Question: which of the 11 crystals that contain selenium has an elastic constant C12 of 121 GPa, within 4 GPa? I calculate the elastic constant C12 with PBEsol in the unnamed code, one candidate at a time. From earlier calculations I already have the volume per atom of each candidate:

| candidate | structure | volume per atom (Å³) |
|---|---|---|
| Mg2Zn2CdSe5 | I-4m2 | 24.950 |
| Hg4SeS3 | P3m1 | 26.201 |
| CaPd5Se | P4/mmm | 16.588 |
| Pb2SeS | R-3m | 27.027 |
| Zn4TeSe3 | R3m | 23.709 |
| Zn3CdTe3Se | P3m1 | 27.973 |
| Zn3BeSeS3 | R3m | 18.573 |
| Mg2Be2TeSe3 | R3m | 22.743 |
| SnPb6Se7 | R-3m | 28.092 |
| NiSe | P4_2/mmc | 18.128 |
| TaSeN | P4/nmm | 13.651 |

I go by a trend from earlier results for crystals that contain selenium: the ones with a larger volume per atom mostly have a lower elastic constant C12. The first crystal I calculate is Mg2Zn2CdSe5, with an elastic constant C12 of 29 GPa. That is below the target. I move to a smaller volume per atom and take CaPd5Se (16.588 Å³), which gives 119 GPa. That is the one. I stop here.